Which of the 11 crystals that contain tin has a Debye temperature within 20.00 K of 99.98 K? I calculated the candidates in turn with PET-OMAD-S+D3(BJ), using UPET.

The mean atomic mass of each candidate is already known and is listed below.

| candidate | structure | mean atomic mass (u) |
|---|---|---|
| MgSnN2 | I-42d | 42.76 |
| Zn2SiSnN4 | Pc | 41.70 |
| GeSnO4 | Cmmm | 42.56 |
| Si7SnC8 | Pm | 25.71 |
| SiGe4SnN8 | Pm | 39.24 |
| Si4SnC5 | P3m1 | 29.11 |
| Ba2TiSnO6 | Fm-3m | 53.72 |
| Mg4Si3SnN8 | P3m1 | 25.77 |
| Cs2SnPbI6 | Pmc2_1 | 135.31 |
| Si5SnC6 | P31m | 27.60 |
| TiSnO4 | Cmmm | 38.43 |

Among crystals that contain tin, a higher mean atomic mass has generally gone together with a lower Debye temperature in earlier results. The selection here is guided accordingly. For the first candidate, MgSnN2, the Debye temperature comes out as 468.07 K. The value is too high. Moving to a higher mean atomic mass, the next candidate was Ba2TiSnO6, with 53.72 u, and it gave 548.27 K. The result for Ba2TiSnO6 moved away from the target, against the rule of thumb, so the mean atomic mass is evidently not all that counts. Since the result is above the target, I chose a crystal with a higher mean atomic mass, namely Cs2SnPbI6 (135.31 u), which gave 113.97 K. This is the crystal in question, and the search ends after three runs.